**Density of HfTi2N3 (C2/m) as a function of biaxial strain in the (010) plane**

The question is: what biaxial strain in the (010) plane brings the density of HfTi2N3 (C2/m) to 8.65 g/cm³, to within 0.01 g/cm³? The calculations use PBEsol in VASP 6.6.1. Runs can be done at -1, -0.5, 0, +0.5 and +1 %, and at no other setting.

We start at -0.5 %. The result is 8.75 g/cm³.

The next run uses 0 % and gives 8.68 g/cm³. This choice follows from two facts: the value so far is too high, and stretching a crystal usually lowers its density.

Continuing in the same direction, we run at +1 %. The result is 8.54 g/cm³.

The target lies between the results at 0 % and +1 %. So the next run is at +0.5 %, which lies between them. It gives 8.61 g/cm³.

The target of 8.65 g/cm³ lies between the results of 0 % and +0.5 %. These two settings are neighbours, so there is nothing left to try between them, and neither result is within the tolerance. The closer result belongs to 0 %, at 8.68 g/cm³. By linear interpolation, the target would be reached at about +0.21 %.